**The formation energy across crystals that contain tungsten and the crystal closest to a target**

The task: find, among 12 crystals that contain tungsten, a crystal whose formation energy is -0.4626 eV/atom within 0.0300 eV/atom. We run PET-MAD-S 1.6+D3(BJ) in UPET, one candidate at a time. We already have the mean nearest-neighbour distance for all candidates from earlier calculations. Here they are.

```
candidate           mean nearest-neighbour distance (Å)
W2MoSi3Ge3 (C2)                                  2.5837
WS2 (R3m)                                        2.4078
WMoS4 (C2/m)                                     2.4030
W2Se3S (C2/m)                                    2.4646
W2TeS3 (P-6m2)                                   2.4901
W2TeSe3 (P-3m1)                                  2.5653
W3TeS5 (Cm)                                      2.4372
WMoTe2Se2 (Pmn2_1)                               2.6095
WMoS4 (Cm)                                       2.4027
W4SeS7 (R3m)                                     2.4157
WMoSe3S (Pmn2_1)                                 2.4867
WMoSe3S (Pm)                                     2.4642
```

We can use what is known for crystals that contain tungsten. In earlier results, those with a larger mean nearest-neighbour distance mostly had a higher formation energy, so that is how we pick.

We start with WMoS4 (C2/m): -1.0417 eV/atom. Too low. We move to a larger mean nearest-neighbour distance and take W2TeSe3, with 2.5653 Å, which gives -0.4690 eV/atom. This is the crystal we were after, found after two runs.